### Au (bcc): thickness of a film with (110) faces required for a specified work function

Target: a work function of 5.51 eV for Au (bcc), within 0.01 eV. Setting varied: thickness of a film with (110) faces. Each run is calculated with PBEsol in Quantum ESPRESSO. Only the settings 4.6, 6.9, 9.2 and 11.5 Å are supported for runs.

A first calculation at 11.5 Å gives 5.27 eV.

Only settings on one side of the first run remain, since that run sat at the end of the range and fell below the target. Running 6.9 Å gives 5.30 eV.

The result moved toward the target but fell short, so the next run is at 4.6 Å, further on. It gives 5.51 eV.

This value is close enough to the target, and the search stops here.